Wanted is the biaxial strain in its plane at which the electron affinity of BiSb3Te2Se4 (single layer) comes to 4.968 eV, give or take 0.020 eV. The answer comes from calculations with PBEsol in GPAW 26.7.0. Before these calculations, all crystal structures had been relaxed with PBE. Runs are possible only at -1.6, -0.8, 0, +0.8 and +1.6 %.

The search starts at -0.8 %. The result is 4.793 eV. The result lies below the target. The direction is not yet known from a single run. A second run at -1.6 % gives 4.695 eV. A straight line through the last two runs reaches the target near +0.63 %. The nearest available setting is +0.8 %, which gives 4.970 eV. The result is close enough to the target. No further runs are needed.